Finding the biaxial strain in the (001) plane that gives AlF3 (ReO3 type) a chosen volume per atom

Using r2SCAN in VASP 6.6.1, we look for the biaxial strain in the (001) plane at which AlF3 (ReO3 type) has a volume per atom of 12.02 Å³, give or take 0.04 Å³. The workflow can run calculations only at -2, -1, 0, +1 and +2 %.

Our first setting is −2 %. The result is 11.19 Å³. So far the result is too low, and stretching a crystal usually gives it more volume. The search therefore moves to −1 %, on the side that corrects this, and obtains 11.39 Å³. A straight line through the last two runs reaches the target at about +2.1 %. The nearest setting available is +2 %, which gives 12.00 Å³. Since this is close enough to 12.02 Å³, within the tolerance, no further runs are needed. The search took three runs in total.